Finding a target net spin moment per atom in crystals of space group P-4m2 that contain oxygen

This search covers 10 crystals of space group P-4m2 that contain oxygen. The target is a net spin moment per atom of 0.061 μB, within 0.010 μB, and each candidate gets its own PBEsol run in Quantum ESPRESSO 7.5.

Earlier calculations give the density of states near the Fermi level of each candidate. They are listed below.

<table>
<tr><th>candidate</th><th>DOS within 0.2 eV of the Fermi level (states/eV per atom)</th></tr>
<tr><td>TiWO4</td><td>1.1</td></tr>
<tr><td>Y2Fe2S3O3</td><td>0.6</td></tr>
<tr><td>ZnCuO2</td><td>0.6</td></tr>
<tr><td>Y2Mn2S3O3</td><td>0.4</td></tr>
<tr><td>NbVO4</td><td>0.4</td></tr>
<tr><td>Y2Ti2S3O3</td><td>0.6</td></tr>
<tr><td>TiTaO4</td><td>0.7</td></tr>
<tr><td>Y2Co2S3O3</td><td>0.6</td></tr>
<tr><td>Y2V2S3O3</td><td>0.4</td></tr>
<tr><td>TiNbO4</td><td>0.7</td></tr>
</table>

Earlier results show a trend for crystals of space group P-4m2 that contain oxygen. A higher density of states near the Fermi level usually comes with a smaller net spin moment per atom. We choose candidates with this in mind.

We start with Y2Co2S3O3, which gives 0.138 μB.

The value is above the target. We move to a higher density of states near the Fermi level and try TiTaO4 (0.7 states/eV per atom), which gives 0.148 μB.

TiTaO4 goes the wrong way, against the rule of thumb. The density of states near the Fermi level alone does not decide the result. Since the result is too high, the next candidate has a higher density of states near the Fermi level: TiWO4, at 1.1 states/eV per atom, giving 0.056 μB.

The result meets the target of 0.061 μB, so this is our crystal.